This search goes through 11 crystals with the zinc-blende structure one at a time, calculating the lattice parameter a with CHGNet 0.3.0 in the chgnet package, until one reaches 7.25 Å within 0.07 Å. The mean atomic mass is already known for each candidate:

```
candidate,mean atomic mass (u)
TlCl,119.91
GaAs,72.32
TlAs,139.65
SiGe,50.36
ZnS,48.72
TlBr,142.14
ZnSe,72.18
BAs,42.87
AlAs,50.95
CdSe,95.69
InAs,94.87
```

Earlier results for crystals with the zinc-blende structure suggest that the lattice parameter a is mostly larger where the mean atomic mass is higher, and the search uses this as a guide. For ZnS, the first candidate, the lattice parameter a is 5.45 Å. That is too low, so next is a crystal with a higher mean atomic mass: TlBr, at 142.14 u. It gives 7.54 Å. A linear estimate from the last two points suggests a mean atomic mass near 129.18 u. The closest remaining candidate is TlCl, at 119.91 u, giving 7.21 Å. That identifies the crystal sought, and no further candidates are needed.